I searched for the strain along [001] under uniaxial stress that gives TiAl4W (Amm2) a mean nearest-neighbour distance of 2.665 Å, accepting a deviation of 0.001 Å. All runs used PBEsol with VASP 6.6.1. Runs are possible at -1, 0, +1 and +2 % and at no other settings.

At 0 %, the calculation gives 2.671 Å. At this point the result is too high. It is known that stretching a crystal usually moves its atoms apart, so the search moves to -1 %. This gives 2.665 Å. With the result inside the tolerance, the search stops at this point.